Using r2SCAN calculations in VASP, one crystal at a time, we look among 10 crystals of the WC type for a net spin moment per atom of 1.293 μB, within 0.030 μB. We start from structures that had already been relaxed with PBEsol. The density of states near the Fermi level of every candidate is already known from earlier calculations, and the values are collected in the following table.

| candidate | DOS within 0.2 eV of the Fermi level (states/eV per atom) |
|---|---|
| HfV | 1.17 |
| NiPd | 1.43 |
| MnCo | 1.28 |
| FeNi | 0.68 |
| TaCo | 0.92 |
| CoAg | 0.48 |
| CoPt | 0.86 |
| CoNi | 0.92 |
| CoRh | 0.77 |
| NiPt | 1.19 |

Earlier results for crystals of the WC type show that density of states near the Fermi level and net spin moment per atom mostly move in opposite directions, so that a higher density of states near the Fermi level tends to go with a smaller value of net spin moment per atom. We use this to guide the choice among the candidates.

1. Beginning with NiPd, we find 0.604 μB.
2. The value lies below the target, so the next candidate should have a lower density of states near the Fermi level. We take CoNi, with 0.92 states/eV per atom, and obtain 1.277 μB.

This is the crystal we were looking for, and it took two runs to find it.